## Finding the biaxial strain in the (0001) plane that gives TaSiC2 (P3m1) a chosen Fermi velocity

Our task is to find the biaxial strain in the (0001) plane at which TaSiC2 (P3m1) has a Fermi velocity of 3.393 ×10⁵ m/s, within 0.003 ×10⁵ m/s. Calculations with LDA, run in VASP, will answer it. Before these calculations, the structures were relaxed with a different method, PBE. The choice is restricted to 0, +1.5, +3 and +4.5 %, since these are the only settings at which a run can be made.

Our first calculation is made at +3 %. It gives 3.387 ×10⁵ m/s. Too low, then. One point says nothing about direction, so we add a run at +4.5 % and obtain 3.403 ×10⁵ m/s. No available setting meets the tolerance. The neighbours +3 % and +4.5 % bracket 3.393 ×10⁵ m/s, yet both miss it by too much. The best we can offer is +3 %, which gives 3.387 ×10⁵ m/s. Interpolating linearly between them puts the target at roughly +3.6 %.